### Finding the strain along [100] under uniaxial stress that gives MnFeCoNi (Pmmm) a wanted uniaxial stress

The aim is to find the strain along [100] under uniaxial stress at which MnFeCoNi (Pmmm) has a uniaxial stress of 2.21 GPa, to within 0.40 GPa. Runs are made with PBEsol in VASP 6.6.1. Possible runs are restricted to the settings -2, -1, +1 and +2 %.

Starting at -1 %, the value comes out as -2.01 GPa.

Current value: too low. Because more stretching needs more tensile stress, the search moves toward +1 %. Result: 2.02 GPa. This is within the tolerance, so the search stops here.